# Looking through films with (100) faces for a target ionisation energy

Using WC in Quantum ESPRESSO, we search 13 films with (100) faces for one with an ionisation energy of 4.845 eV, allowing a deviation of 0.200 eV. Candidates are calculated one at a time. Before these calculations, the structures had been relaxed with another method, PBEsol.

We start from the band gap of each candidate, which earlier calculations have already provided:

| candidate | crystal structure | film | band gap (eV) |
|---|---|---|---|
| KIO3(100) | P2_1/m | 8.3 Å | 3.53 |
| Si5Ge(100) | I-4m2 | 5.8 Å, H-capped | 1.37 |
| SrHfO3(100) | I4/mcm | 11.4 Å | 3.97 |
| La2Si3N4O3(100) | P-42_1m | 3.9 Å | 2.66 |
| La2Zn2SbPO2(100) | – | 8 Å, P at the surface | 0.60 |
| ZrTiO4(100) | C2/m | 12.1 Å | 3.09 |
| La2Zn2SbAsO2(100) | – | 8 Å, As at the surface | 0.73 |
| LaZnSbO(100) | – | 8 Å, Sb at the surface | 0.51 |
| YPO4(100) | – | 10 Å, O at the surface | 5.02 |
| TiO2(100) | Pbcn | 11.3 Å | 2.50 |
| Y3P3Se2O10(100) | – | 10 Å, Se at the surface | 1.89 |
| La2Zn2BiSbO2(100) | – | 8 Å, Bi at the surface | 0.24 |
| HfTiO4(100) | C2/m | 12.1 Å | 3.10 |

We can narrow the search with a trend seen in earlier results for films with (100) faces: those with a larger band gap mostly also have a higher ionisation energy. For YPO4(100), the first candidate, the calculated ionisation energy is 7.278 eV. That is too high. Moving to a smaller band gap, we take HfTiO4(100), whose band gap is 3.10 eV. Its result is 7.400 eV. Against the rule of thumb, HfTiO4(100) took us further from the target. The band gap is clearly not the only factor, so the search continues. Since the result is above the target, we look for a smaller band gap. Si5Ge(100), at 1.37 eV, gives 4.778 eV. Since this is close enough to 4.845 eV, we have found the crystal and stop here after three runs.